# Screening crystals that contain silver for a specified formation energy

This section searches 11 crystals that contain silver for a formation energy of -0.3822 eV/atom, with a tolerance of 0.0500 eV/atom. We compute the formation energy of one candidate after another with LDA in SIESTA. Previous calculations provide the mean nearest-neighbour distance of all candidates, and the following table summarizes them.

| candidate | mean nearest-neighbour distance (Å) |
|---|---|
| Ti2CuAg (P4mm) | 2.6276 |
| In2AgAu11Sn2 (I4/mmm) | 2.9131 |
| InAgSe2 (I-42d) | 2.5972 |
| InAg5PO6 (P312) | 1.9708 |
| TiAg4Se2S2 (Fmm2) | 2.4013 |
| CuAgRu (P3m1) | 2.5959 |
| GaAgO2 (R3m) | 1.9242 |
| Sc2ZrNbAg4 (Pmm2) | 2.8518 |
| AgSbPCl (Amm2) | 2.5939 |
| Ag5Au3Sb4 (Pmm2) | 2.8947 |
| Ag2ICl (P3m1) | 2.5823 |

Among crystals that contain silver, a larger mean nearest-neighbour distance mostly goes with a higher formation energy, as earlier results show. The search uses this relation to choose its candidates.

A first calculation, for InAgSe2, returns -0.3293 eV/atom. Too high a value calls for a smaller mean nearest-neighbour distance. With 2.5823 Å, Ag2ICl fits, and its calculation yields -0.4300 eV/atom. Here the result agrees with the target of -0.3822 eV/atom, which identifies this crystal as the one sought.